At which biaxial strain in the (001) plane does the strain normal to the plane of NbWMo2 (Pm) reach -2.3 %, within 0.3 %? We answer this with PBE calculations in VASP 6.6.1. Our setup supports runs at -3, -1.5, +1.5 and +3 % only.

At +1.5 %, the first calculation yields -1.4 %.

The value so far is too high. Since a crystal that is stretched in a plane usually gets thinner across it, the search moves to +3 %, which gives -2.5 %.

This lies within the tolerance of the target, so the search ends here.